## Controlling the volume per atom of Ni2AuIr (Pmmm) with the pressure

Using VASP 6.6.1 with PBE, we search for the pressure at which the volume per atom of Ni2AuIr (Pmmm) equals 13.317 Å³ to within 0.010 Å³. The settings open to us are limited to 0, 1.5, 3 and 4.5 GPa, so only these can be considered.

Our starting point is 0 GPa. There the result is 13.614 Å³. We know that pressure lowers the volume per atom. With the current value too high, this points to 1.5 GPa as the next setting, and the run there gives 13.511 Å³. If we draw a straight line through the last two results, it meets the target near 4.3 GPa. We therefore run at 4.5 GPa, the closest available setting, and obtain 13.319 Å³. The result is within the tolerance of the target value, so no further runs are needed. In total the search took three runs.

Let us collect the runs from this section in one table, keeping the order in which they were done.

| pressure (GPa) | volume per atom (Å³) |
|---|---|
| 0 | 13.614 |
| 1.5 | 13.511 |
| 4.5 | 13.319 |